On the strain along [0001] under uniaxial stress at which InSe (R3m) attains a prescribed density

We seek the strain along [0001] under uniaxial stress at which InSe (R3m) attains a density of 5.52 g/cm³, within 0.01 g/cm³, using PBE+D3(BJ) calculations in VASP. Calculations are, however, available only at -3, -2, -1 and 0 %, so the answer must be drawn from these settings alone.

The first run, at 0 %, gives 5.49 g/cm³. −2 % is the setting taken next. The reasoning is straightforward: the value is at present too low, and stretching a crystal usually lowers its density. At −2 % the calculation gives 5.56 g/cm³. A linear estimate from the last two points places the target near −0.9 %, so the next run is at −1 %, the closest setting available. It gives 5.52 g/cm³. With the target met to within the tolerance, nothing further is required.